Which of 15 crystals of space group Pm has a volume per atom of 21.83 Å³, within 0.60 Å³? The volume per atom is calculated for one candidate at a time with LDA in SIESTA.

The mean atomic mass of each candidate is already known and is listed below.

| candidate | mean atomic mass (u) |
|---|---|
| Al4Ga2In2Te3Se5 | 78 |
| HfWO5 | 63 |
| Hf3VAlSi3 | 87 |
| Mo4Te2Se3S3 | 81 |
| NbW3Se4S4 | 91 |
| GeSnSe2S2 | 69 |
| Al5Ga2InTe3Se5 | 73 |
| Co2Pd2Si3Ge | 61 |
| Ge2Sb4Te7Se | 115 |
| NiPtIr2Si4 | 94 |
| CoPd2PtSi4 | 72 |
| MgZn3O4 | 36 |
| CoNi2PdB4 | 41 |
| TaMo3Te3Se5 | 104 |
| Ni3PtSi2Ge2 | 72 |

The selection is guided by a trend seen in earlier results for crystals of space group Pm: those with a higher mean atomic mass tend to have a larger volume per atom.

Ni3PtSi2Ge2 is calculated first. Its volume per atom is 13.04 Å³. The value lies below the target. Moving to a higher mean atomic mass, the next choice is TaMo3Te3Se5 (mean atomic mass: 104 u), with the result 21.72 Å³. Since the value is sufficiently close to the target of 21.83 Å³, this is the crystal that was being looked for. The search required two runs.